Among 10 sheets that contain selenium, I looked for one with an electron affinity of 5.5 eV, within 0.1 eV, calculating one at a time with LDA in SIESTA. From calculations done before, the band gap of each candidate is as follows:

| candidate | form | band gap (eV) |
|---|---|---|
| ZrSe2 | 4 layers | 0.2 |
| W2Se3S | 2 layers | 1.3 |
| BiSbTeSe2 | single layer | 0.9 |
| WTeSe | 2 layers | 1.1 |
| ZrPtSnSe6 | single layer | 0.6 |
| PtSe2 | parallel, Se over a deeper Se | 0.2 |
| GaIn2Se2S | single layer | 1.9 |
| Ga2SeS | 2 layers | 1.8 |
| PbSeO3 | single layer | 3.5 |
| BiSbTe2Se | 2 layers | 0.4 |

To choose, I relied on what earlier results show for sheets that contain selenium: where the band gap is larger, the electron affinity is mostly smaller.

W2Se3S came first and gave 4.3 eV. That is too low, so the next candidate needed a smaller band gap: ZrSe2, with 0.2 eV. It gave 5.6 eV. This one fits, and the search ended after two runs.